The question here is which of 14 crystals that contain arsenic has a Young's modulus of 77 GPa, within 5 GPa. We calculate the Young's modulus for one candidate at a time with PET-MAD-S 1.6 in UPET 0.3.1.

Here is the mean nearest-neighbour distance of each candidate, taken from earlier calculations.

\begin{tabular}{lr}
\hline
candidate & mean nearest-neighbour distance (Å) \\
\hline
Al5InAs3P3 (Cm) & 2.412 \\
Al2GaAsN2 (Cm) & 2.007 \\
Ga3Sb2As (Imm2) & 2.530 \\
Cs2AgAsBr6 (P4/mmm) & 2.887 \\
Ga5As2P3 (R3m) & 2.381 \\
Sr2Pb2Bi2AsCl3 (Cm) & 2.961 \\
In3AsP2 (C222) & 2.573 \\
AlGaSbAs (I2\_12\_12\_1) & 2.521 \\
AlBAs2 (P-4m2) & 2.226 \\
Al2In3Sb3As2 (Imm2) & 2.647 \\
SnAs2S4 (Pnma) & 2.377 \\
CdSiAs2 (P3m1) & 2.407 \\
Al3GaSb3As (Pm) & 2.575 \\
In4SbAs2N (Pm) & 2.432 \\
\hline
\end{tabular}

Among crystals that contain arsenic, a larger mean nearest-neighbour distance has mostly gone together with a lower Young's modulus in earlier results, which helps guide the choice here. First up is AlBAs2, with a Young's modulus of 155 GPa. That is too high, so we pick a crystal with a larger mean nearest-neighbour distance next: Al2In3Sb3As2, whose mean nearest-neighbour distance is 2.647 Å. It gives 66 GPa. A linear estimate from the last two results points to a mean nearest-neighbour distance of roughly 2.595 Å. The closest remaining candidate is Al3GaSb3As, at 2.575 Å, which gives 77 GPa. This one is close enough to 77 GPa: Al3GaSb3As gives 77 GPa. That makes three runs altogether.